To identify which of 11 crystals of space group R-3 that contain oxygen has an effective electron mass of 1.38 mₑ within 0.05 mₑ, we calculate the candidates one at a time with PBE in SIESTA. All crystal structures are relaxed beforehand with PBEsol.

For each candidate, the band gap is known from earlier calculations and appears in the table below.

| candidate | band gap (eV) |
|---|---|
| Li2NbBiO6 | 1.36 |
| La4ZrHf2O12 | 4.09 |
| MgAg2C2O6 | 1.46 |
| TaNbAg2O6 | 1.39 |
| Sc3InO6 | 3.99 |
| La4Zr2HfO12 | 4.07 |
| Li2TaNbO6 | 2.81 |
| MnGeO3 | 1.18 |
| HfCdB2O6 | 4.06 |
| ScGa3O6 | 3.31 |
| La4Hf3O12 | 4.25 |

The choice follows a trend from earlier results for crystals of space group R-3 that contain oxygen: those with a larger band gap mostly show a larger effective electron mass.

Starting with TaNbAg2O6, we find an effective electron mass of 0.45 mₑ. The value falls short of the target, and we choose La4Zr2HfO12, whose band gap is larger at 4.07 eV. It gives 1.38 mₑ. This crystal meets the requirement, and no further candidates need checking.